Sought among 9 crystals that contain germanium: an elastic constant C12 of 167.6 GPa, within 4.0 GPa. Candidates are calculated one at a time with r2SCAN in VASP.

The volume per atom of the candidates, from earlier calculations:

<table>
<tr><th>candidate</th><th>structure</th><th>volume per atom (Å³)</th></tr>
<tr><td>TiGe</td><td>rock salt</td><td>17.34</td></tr>
<tr><td>GeO2</td><td>Pa-3</td><td>8.66</td></tr>
<tr><td>YAgGe</td><td>P-62m</td><td>20.64</td></tr>
<tr><td>GeSn2</td><td>fluorite</td><td>27.59</td></tr>
<tr><td>SiGeSn2O8</td><td>I-4m2</td><td>11.04</td></tr>
<tr><td>SiGeO4</td><td>F-43m</td><td>18.98</td></tr>
<tr><td>GeSn</td><td>P-3m1</td><td>29.01</td></tr>
<tr><td>NiGe2</td><td>fluorite</td><td>15.28</td></tr>
<tr><td>SrAlGeH</td><td>P3m1</td><td>19.42</td></tr>
</table>

Previous results for crystals that contain germanium mostly pair a larger volume per atom with a lower elastic constant C12, and candidates are chosen accordingly.

Starting with TiGe: elastic constant C12 51.2 GPa. Since the result falls short, the next pick has a smaller volume per atom: SiGeSn2O8 at 11.04 Å³, yielding 81.7 GPa. Since the target is undershot, the next candidate is GeO2, whose volume per atom is smaller at 8.66 Å³, and it returns 166.9 GPa. This crystal is the one looked for, and the search ends here.